At which biaxial strain in the (001) plane does the strain normal to the plane of AlNi3 (Cu3Au type) come to 2.3 %, within a tolerance of 0.2 %? Calculations with PBEsol, carried out in the unnamed plane-wave code, are used to answer this. Runs were possible at -2, -1, +1 and +2 % only, and the discussion below is confined to these settings.

The first calculation, at -1 %, gives 1.2 %. At -2 %, the calculation gives 2.4 %. This setting was selected because the preceding value was too low and because a crystal that is stretched in a plane usually gets thinner across it. This lies within the tolerance, and the search therefore ends after two runs.